We look for a crystal with a surface energy of 2.255 J/m², give or take 0.100 J/m², among 13 films with (10-10) faces. The surface energy is computed for one candidate after another, with PBE in Quantum ESPRESSO.

Below is the mean nearest-neighbour distance of each candidate, as found in earlier calculations.

```
candidate	crystal structure	film	mean nearest-neighbour distance (Å)
YIn2N3(10-10)	P-3m1	8.9 Å	2.2277
HfN(10-10)	NiAs type	10.9 Å	2.2309
Al2Cu(10-10)	CdI2 type	12.5 Å	2.5143
LiAlO2(10-10)	R-3m	8.2 Å	1.8737
ZrHfC2(10-10)	R-3m	4.8 Å	2.1593
InCuO2(10-10)	R-3m	3.9 Å	1.8764
Ti(10-10)	hcp	12.7 Å	2.8478
In2Bi(10-10)	P6_3/mmc	9.5 Å	3.1333
Zn(10-10)	hcp	13.8 Å	2.6558
Nb2C(10-10)	CdI2 type	16.3 Å	2.1717
FeNi(10-10)	R-3m	5.8 Å	2.4503
Sc2Pb(10-10)	P6_3/mmc	8.9 Å	3.0091
WMoC2(10-10)	P-3m1	5.1 Å	2.1095
```

For films with (10-10) faces, earlier calculations suggest that the mean nearest-neighbour distance and the surface energy tend to move in opposite directions: a larger mean nearest-neighbour distance mostly means a lower surface energy. That guides which candidate to try.

The first candidate is Al2Cu(10-10), and its surface energy comes out as 1.096 J/m².

Below the target. WMoC2(10-10) has a smaller mean nearest-neighbour distance, 2.1095 Å, and gives 2.441 J/m².

From a straight line through the last two results, the target lies at a mean nearest-neighbour distance of about 2.1655 Å. The best match left is Nb2C(10-10), with 2.1717 Å, and it gives 3.042 J/m².

The step to Nb2C(10-10) went against expectations and away from the target. The mean nearest-neighbour distance alone does not decide the outcome, and we continue from here. Being too high, this points towards a larger mean nearest-neighbour distance. The candidate FeNi(10-10), with a mean nearest-neighbour distance of 2.4503 Å, gives 2.248 J/m².

This crystal meets the requirement, which finishes the search after four runs.